At which biaxial strain in the (001) plane does the density of NiSi (P2_13) reach 6.27 g/cm³, within 0.01 g/cm³? Calculations with PET-OMat-S in UPET are used to find out. Calculations are available only at -1, 0, +1 and +2 %.

The search begins at +2 %, which gives 6.22 g/cm³. It is established that stretching a crystal usually lowers its density. With the value so far too low, the search continues at +1 %. The result is 6.27 g/cm³. This is within the tolerance, and the search ends.